Which of the crystals that contain iodine has the wanted effective hole mass

The question is which of 12 crystals that contain iodine has an effective hole mass of 1.346 mₑ, within 0.040 mₑ. We calculate the effective hole mass one candidate at a time, with PBEsol in VASP 6.6.1. The table below gives the band gap of the candidates, as found in earlier calculations.

```
candidate  structure  band gap (eV)
Rb4ICl3        Pm-3m          4.318
CsAgPb2I6     P4/mmm          0.552
CsPbI3        P4/mbm          1.324
Na4I3Cl        Pm-3m          3.807
Cs2ZnSnI6       P4/m          0.455
K4IF3          Pm-3m          4.518
LiAuI2           R3m          0.521
K3IBr2        I4/mmm          3.942
CsRb3I4        Pm-3m          3.740
Li2CuI3        P-3m1          1.624
MgZnPI          P3m1          0.770
ZnHgPI          Pmm2          1.156
```

For crystals that contain iodine, earlier results suggest that where the band gap is larger, the effective hole mass is mostly larger as well. That points us toward the next candidate.

We start with K3IBr2, which gives 1.148 mₑ.

The result falls short of the target. Next comes K4IF3, with a larger band gap of 4.518 eV, and it gives 1.343 mₑ.

This is the crystal we were looking for, and the search ends here.